Among 14 crystals of space group C2/m that contain oxygen, a crystal is sought whose density equals 5.8 g/cm³, within 0.1 g/cm³. Each candidate is calculated in turn with SevenNet-0+D3(BJ) in SevenNet 0.13.0. Each candidate's mean atomic mass, known beforehand, is given in the following table.

| candidate | mean atomic mass (u) |
|---|---|
| ScAl2Cu3O6 | 32.13 |
| HfCd2SnO6 | 61.80 |
| Sr2TiSnO6 | 43.78 |
| Mg8ZnCdO10 | 26.61 |
| Li2V4O11 | 23.16 |
| V4Cu2O11 | 29.81 |
| BaSi2O5 | 34.19 |
| Sr2TaGaO6 | 52.19 |
| ScGaO3 | 32.54 |
| ScIn2Cu3O6 | 46.77 |
| Sr2CaTeO6 | 43.89 |
| ScAlGa2O6 | 30.74 |
| Lu2ScAlO6 | 51.79 |
| WSiGe2O8 | 40.43 |

Previous results show a trend within crystals of space group C2/m that contain oxygen: a higher mean atomic mass mostly goes with a higher density. The search uses this to choose.

The search starts with Sr2TaGaO6, whose density is found to be 7.0 g/cm³.

A lower mean atomic mass is needed after this high result, and Sr2CaTeO6, at 43.89 u, is calculated next, giving 5.2 g/cm³.

The last two results, on a straight line, point to a mean atomic mass near 46.66 u. Among the candidates not yet calculated, ScIn2Cu3O6 (46.77 u) lies nearest and gives 5.7 g/cm³.

This crystal is therefore the one sought, and the search ends.